For CoNiRu (P2_1/m), the biaxial strain in the (100) plane was sought at which the volume per atom equalled 11.95 Å³ to within 0.01 Å³. The volume per atom was calculated with CHGNet 0.3.0 using the chgnet package. Only the settings 0, +0.5, +1 and +1.5 % were accessible to the calculations.

The initial setting was +1 %, for which 12.04 Å³ was obtained.

The current value was too high, and because stretching a crystal usually gives it more volume, the search turned to the side this implied. At +0.5 % the result was 12.00 Å³.

Drawing a straight line through the two most recent results gave an estimate of about −0.13 %. At 0 %, the nearest setting available, the value was 11.96 Å³.

The value was within the tolerance, so the search concluded after three runs.